The task: among 16 crystals that contain beryllium, find one with a volume per atom of 26.2 Å³, give or take 0.7 Å³. Each candidate is calculated separately with PBE, using VASP.

For every candidate the mean atomic mass is already known. Here it is:

```
candidate	structure	mean atomic mass (u)
BeN	R3m	11.51
BeMo3Ge	Pm-3m	73.90
Be3I2	R-3m	56.17
ZnBe4Te	P4mm	38.17
Zn4BeO	P3m1	47.76
BeSe5	P-62m	67.31
BeGaN	P4/nmm	30.91
BeAs	zinc blende	41.97
BeSe2	Pa-3	55.65
Be7Te	P-62m	23.84
VBe3	P6_3/mmc	19.49
Be2CdTe3	Cmc2_1	85.54
Be4Te3S	P-43m	56.36
CsBe2Se4	P6/mmm	66.69
Ti4BeP	P4/mmm	38.58
Be3W2N	P4mm	68.12
```

Earlier results for crystals that contain beryllium show that those with a higher mean atomic mass mostly have a larger volume per atom. We use this to guide the choice.

As a first try we take Zn4BeO. The calculated volume per atom is 14.1 Å³.

Since the result is too low, Be2CdTe3 comes next. Its mean atomic mass of 85.54 u is higher. The calculation gives 26.5 Å³.

That is close enough. Be2CdTe3 gives 26.5 Å³, and the target of 26.2 Å³ is met after two runs.